**Locating a target band gap within crystals of space group Pmc2_1 that contain sulfur**

Among 11 crystals of space group Pmc2_1 that contain sulfur, a crystal with a band gap of 0.630 eV (tolerance 0.050 eV) is sought. Each candidate is calculated separately with rev-vdW-DF2 in VASP.

For each candidate, the formation energy from earlier calculations is as follows.

```json
[
  {"candidate": "SrGeS2", "formation energy (eV/atom)": -1.3703},
  {"candidate": "WMoTe3S", "formation energy (eV/atom)": -0.3401},
  {"candidate": "Bi2SeSCl2", "formation energy (eV/atom)": -0.7612},
  {"candidate": "SbAsS2I2", "formation energy (eV/atom)": -0.4563},
  {"candidate": "AuBS2", "formation energy (eV/atom)": -0.0844},
  {"candidate": "NaBS2", "formation energy (eV/atom)": -0.7149},
  {"candidate": "AgBS2", "formation energy (eV/atom)": -0.2454},
  {"candidate": "GePbS2", "formation energy (eV/atom)": -0.5177},
  {"candidate": "Sn2SeS", "formation energy (eV/atom)": -0.5313},
  {"candidate": "GeSnTeS", "formation energy (eV/atom)": -0.2556},
  {"candidate": "Ge4Se3S", "formation energy (eV/atom)": -0.2824}
]
```

Earlier results for crystals of space group Pmc2_1 that contain sulfur show that those with a higher formation energy mostly have a smaller band gap. This guides the choice of candidates.

1. Run 1, SbAsS2I2: 1.335 eV.
2. To lower the result, AuBS2 is chosen, whose formation energy is higher (-0.0844 eV/atom). Its value is 0.000 eV.
3. Assuming a linear relation between the last two points gives -0.2599 eV/atom. The remaining candidate closest to this in formation energy is GeSnTeS (-0.2556 eV/atom). Its value is 0.223 eV.
4. To raise the result, WMoTe3S is chosen, whose formation energy is lower (-0.3401 eV/atom). Its value is 0.621 eV.

This crystal is the one sought, and the search ends.